Finding a suitable longitudinal speed of sound among crystals of space group Pm-3

Among 12 crystals of space group Pm-3, the aim was to find one with a longitudinal speed of sound of 4.87 km/s, within 0.06 km/s. Each candidate was calculated separately with MACE-MPA-0 in MACE. From earlier calculations, the mean nearest-neighbour distance of every candidate was already known. These values are listed below.

```
candidate  mean nearest-neighbour distance (Å)
RhIrW6                                  2.5513
Cr6CdGe                                 2.2512
V6FeGe                                  2.3194
Nb6AlIn                                 2.6301
Nb6GaPb                                 2.6671
Nb6CoCu                                 2.6121
CoCuMo6                                 2.5113
Hf6GaPb                                 2.8145
V6NiCu                                  2.3896
Nb6InSn                                 2.7456
AlGaMo6                                 2.5512
Ti6GaPb                                 2.6160
```

Earlier results for crystals of space group Pm-3 showed that those with a larger mean nearest-neighbour distance mostly had a lower longitudinal speed of sound, and this was used to guide the choice of candidates. The first candidate was CoCuMo6, with a calculated longitudinal speed of sound of 6.29 km/s. Because the result was too high, the search turned to a larger mean nearest-neighbour distance. Nb6InSn, with a mean nearest-neighbour distance of 2.7456 Å, gave 4.87 km/s. The result was within the tolerance, so this crystal was the one looked for.